The aim is to identify, among 10 point defects in crystals that contain arsenic, a crystal whose maximum gap near the Fermi level is 0.95 eV within 0.02 eV. Candidates are calculated sequentially with PBEsol, using GPAW 26.7.0.

Earlier calculations give the following values of distance to the site's neighbours for the candidates.

| candidate | crystal structure | defect | mean distance to neighbours (Å) |
|---|---|---|---|
| CsCdAs3O6 | R3 | 8.33% F | 1.8137 |
| As2Se3 | – | 8.33% I, sheet | 2.8047 |
| Na3AsSe3 | P2_13 | I-doped, cell of 28 atoms | 3.0257 |
| BAs | zinc blende | Se-doped, cell of 32 atoms | 2.1070 |
| Al6As5P | P3m1 | Be-doped, cell of 36 atoms | 2.2771 |
| AlGa2As3 | P3m1 | Te-doped, cell of 24 atoms | 2.7050 |
| Al2Ga2SbAs3 | Pmm2 | Te-doped, cell of 32 atoms | 2.7102 |
| MgSiAs2 | I-42d | P-doped, cell of 32 atoms | 2.4130 |
| GaAlAs2 | I-4m2 | Ge-doped, cell of 32 atoms | 2.4519 |
| Ga3AlAs4 | Amm2 | 4.17% Ge | 2.4266 |

The selection relies on a trend seen in earlier results for point defects in crystals that contain arsenic: a larger distance to the site's neighbours mostly accompanies a smaller maximum gap near the Fermi level.

The first calculation, for Te-doped Al2Ga2SbAs3, gives 0.53 eV. With the value too low, the next choice is Be-doped Al6As5P, whose distance to the site's neighbours of 2.2771 Å is smaller. The calculation gives 1.08 eV. The last two results, taken on a straight line, reach the target at a distance to the site's neighbours of approximately 2.3795 Å. The candidate closest to this value is P-doped MgSiAs2 (2.4130 Å), for which the result is 1.05 eV. This is above the target, so a crystal with a larger distance to the site's neighbours is taken next: Ge-doped GaAlAs2, with a distance to the site's neighbours of 2.4519 Å. It gives 0.55 eV. Since the value falls short of the target, the search moves to a smaller distance to the site's neighbours and takes Ga3AlAs4 with 4.17% Ge (2.4266 Å). Its result is 0.62 eV. The search ends without a match. Given the results so far and the rule that guided the search, the wanted crystal should have a distance to the site's neighbours between 2.4130 Å and 2.4266 Å, yet none of the untried candidates falls in that interval. The closest result was that of P-doped MgSiAs2, at 1.05 eV.